**Finding the biaxial strain in the (001) plane that gives ScRu (CsCl type) a desired volume per atom**

For ScRu (CsCl type), the biaxial strain in the (001) plane is sought at which its volume per atom comes to 15.819 Å³, within 0.020 Å³, by means of PBEsol calculations performed with VASP. Calculations are available only at -1, -0.5, 0, +0.5 and +1 %, so the answer can be given only in terms of these settings.

The first setting tried is 0 %, which gives 15.912 Å³. The value obtained so far is too high, and since stretching a crystal usually gives it more volume, the next run was placed at -1 %, which gave 15.730 Å³. A linear estimate based on the last two runs puts the target near -0.51 %. Since the closest setting available is -0.5 %, the run is made there, with a result of 15.821 Å³. Since this agrees with the target of 15.819 Å³ within the tolerance, no further runs are needed.